We seek the share of Zn replaced by Cd at which the mean nearest-neighbour distance of ZnS (zinc blende) comes to 2.2987 Å, within 0.0100 Å. Each run is a calculation with LDA in Quantum ESPRESSO. Runs are possible at 0, 25, 50, 75 and 100 % and at no other setting.

A first calculation at 25 % gives 2.3252 Å.
The first result is too high. A second run at 0 % is needed to see the trend, and it gives 2.2923 Å.
This lies within the tolerance. The search ends here.
By interpolation, a value of precisely 2.2987 Å corresponds to about 4.9 %.